The question was which of 11 crystals of the CdI2 type has a maximum zone-centre phonon frequency without LO shift of 560 cm⁻¹, within 10 cm⁻¹. I calculated the maximum zone-centre phonon frequency without LO shift one candidate at a time with SevenNet-0 in SevenNet 0.13.0. For each candidate, the mean nearest-neighbour distance is known from previous calculations:

```
candidate,mean nearest-neighbour distance (Å)
Al2Ni,2.4759
Al2Co,2.4377
BaGe2,2.8831
NbMo2,2.7437
Co2Rh,2.4798
Ta2C,2.1940
CoAg2,2.7253
Ti2N,2.0833
Co2Ni,2.4620
BaSn2,3.1625
Al2Ru,2.6052
```

To choose, I relied on what earlier results show for crystals of the CdI2 type: where the mean nearest-neighbour distance is larger, the maximum zone-centre phonon frequency without LO shift is mostly lower.

BaGe2 came first and gave 152 cm⁻¹. That is too low, so the next candidate needed a smaller mean nearest-neighbour distance: Ta2C, with 2.1940 Å. It gave 557 cm⁻¹. That puts it within the tolerance, so I stopped the search with this crystal.